**Picking a crystal by its transverse speed of sound among crystals of space group R3**

Which of these 14 crystals of space group R3 has a transverse speed of sound of 3.697 km/s, within 0.060 km/s? We calculate the transverse speed of sound one candidate at a time with PET-OMat-S in UPET.

The table shows the mean nearest-neighbour distance of every candidate, taken from earlier calculations.

| candidate | mean nearest-neighbour distance (Å) |
|---|---|
| ScGaBi2O6 | 2.08 |
| TiAl2BiO6 | 1.96 |
| Al4NiCu3 | 2.46 |
| Li2HfMoO6 | 1.96 |
| CrCuGe2O6 | 1.92 |
| GaIn3S6 | 2.53 |
| ScMn2BiO6 | 2.04 |
| Fe3PdIr3 | 2.61 |
| Ti2MnPbO6 | 1.97 |
| Ca3SiGe5 | 2.69 |
| Zr3Si3N8 | 1.81 |
| Sc2AlBiO6 | 2.02 |
| Hf2MnZnO6 | 2.06 |
| ScNi2RuO6 | 1.99 |

We can use what is known for crystals of space group R3. In earlier results, those with a larger mean nearest-neighbour distance mostly had a lower transverse speed of sound, so that is how we pick.

1. The first calculation, for ScGaBi2O6, gives a transverse speed of sound of 2.356 km/s.
2. Since that is too low, we choose Zr3Si3N8, with a smaller mean nearest-neighbour distance of 1.81 Å, and obtain 3.975 km/s.
3. A straight line through the last two results puts the target at a mean nearest-neighbour distance of about 1.86 Å. The nearest remaining candidate is CrCuGe2O6, at 1.92 Å, and it gives 3.730 km/s.

That is close enough to 3.697 km/s. This crystal is the answer, and the search took three runs.